Choosing the strain along [001] under uniaxial stress that gives WSi2 (I4/mmm) a wanted c-axis Drude plasma energy

The task is to find the strain along [001] under uniaxial stress that gives WSi2 (I4/mmm) a c-axis Drude plasma energy of 2.92 eV. The result may differ from the target by 0.01 eV. Each run uses r2SCAN in the unnamed plane-wave code. We can run calculations at the following settings only: -1.5, 0, +1.5 and +3 %.

The first setting tried is -1.5 %. The calculation gives 2.89 eV. The first run was made at a setting at one end of the range, and its value was too low, so only settings on one side remain. The next run therefore uses +1.5 %, which gives 2.95 eV.

A linear estimate from the last two runs puts the target near 0.0 %. The closest setting that can be used is 0 %. The run there gives 2.92 eV. This value is close enough to 2.92 eV. The search ends after three runs.